The aim was to find the biaxial strain in the (001) plane at which the in-plane stress of AlGa5As6 (C222) reached −0.72 GPa, within 0.20 GPa. This was done with GFN1-xTB calculations in tblite. Only the settings -2, -1, +1 and +2 % were available for the runs.

Starting at +1 %, the first result was 0.77 GPa.
At this stage the result was too high. It is known that more stretching needs more tensile stress, so the search moved to −2 %. There the value was −1.79 GPa.
A straight line through the last two runs reached the target at about −0.7 %. The nearest available setting was −1 %, which gave −0.84 GPa.
That value was close enough to −0.72 GPa, and no further runs were made. In total the search took three runs.